Search over share of Si replaced by Ge for a target mean nearest-neighbour distance in SiO2 (P4_12_12)

This search fixes the share of Si replaced by Ge for which SiO2 (P4_12_12) reaches a mean nearest-neighbour distance of 1.713 Å, give or take 0.007 Å. Calculations: PBE, VASP 6.6.1. We can run the calculations only at 0, 25, 50, 75 and 100 %.

At 100 % the calculation returns 1.765 Å.

The value from the first run, at an end of the range, is too high. The search therefore continues on the remaining side with 50 %, and the result is 1.655 Å.

From the last two runs a straight line gives roughly 76 %. We take 75 % as the nearest setting. Result: 1.709 Å.

That is within the tolerance. The search takes three runs in total.